This section determines the pressure for which the lattice parameter c of NbBiC2 (P6_3mc) is 14.7466 Å within 0.0400 Å. All runs use r2SCAN+D3(BJ)-ATM in the unnamed plane-wave code. Runs are available at 0, 0.5, 1 and 2 GPa and at no intermediate or further settings.

At 0 GPa, the first calculation gives 14.8221 Å. The result so far is too high. Since pressure usually shortens the lattice parameters, the next run used 0.5 GPa, which gave 14.6468 Å. Neither 0 GPa nor 0.5 GPa gives a result within the tolerance, although 14.7466 Å lies between the two, and no setting lies between them. Of the two, 0 GPa is closer, with 14.8221 Å. A linear estimate puts the target at about 0.22 GPa.